## Screening of crystals that contain niobium by maximum zone-centre phonon frequency without LO shift

From a set of 14 crystals that contain niobium, a crystal with a maximum zone-centre phonon frequency without LO shift of 383 cm⁻¹, allowing a deviation of 20 cm⁻¹, is to be found. Each candidate is calculated individually in the unnamed plane-wave code at the PBE level.

Values of volume per atom from earlier calculations are given for each candidate in the following table.

```
candidate,structure,volume per atom (Å³)
KNbO3,P4mm,13.463
Zr2NbO6,Immm,10.920
Na2TaNbO6,P4/m,12.235
Nb4PC2S,P-6m2,13.742
Ba2HfNbO6,P4/mmm,14.447
Hf3NbO8,P4/mmm,10.889
NbMn,Cmmm,14.626
Nb2CrWN2,P4mm,11.906
HfNbO4,Cmmm,12.482
Zr2NbVSi4,Pmmm,16.231
Nb2W,P-3m1,17.303
TaNb3C3,R3m,12.501
HfNbAlC,P-3m1,15.685
TiTa2NbC4,R3m,10.985
```

Earlier results for crystals that contain niobium show that those with a larger volume per atom mostly have a lower maximum zone-centre phonon frequency without LO shift. This is used to guide the choice of candidates.

1. The search starts with Hf3NbO8, which gives 664 cm⁻¹.
2. This result is above the target, so a crystal with a larger volume per atom is taken next: Nb4PC2S, whose volume per atom is 13.742 Å³. It gives 615 cm⁻¹.
3. A larger volume per atom is sought in the next candidate because the last result lies above the target. This leads to Zr2NbVSi4, with 16.231 Å³, which gives 371 cm⁻¹.

The search ends here, since this crystal reaches the target of 383 cm⁻¹ within the tolerance after three runs.